Finding the pressure at which ReO3 (ReO3 type) reaches a chosen density

Using VASP with PBEsol, several runs were made to find the pressure at which ReO3 (ReO3 type) has a density of 7.40 g/cm³, allowing a difference of 0.02 g/cm³. Calculations can only be carried out at the following settings: 0, 5, 10 and 15 GPa.

At 10 GPa, the first calculation gives 7.54 g/cm³. At this stage the value is too high. Since pressure raises the density, the search moved to 5 GPa, and the calculation there gave 7.41 g/cm³. The result is within the tolerance, so the search is complete after two runs.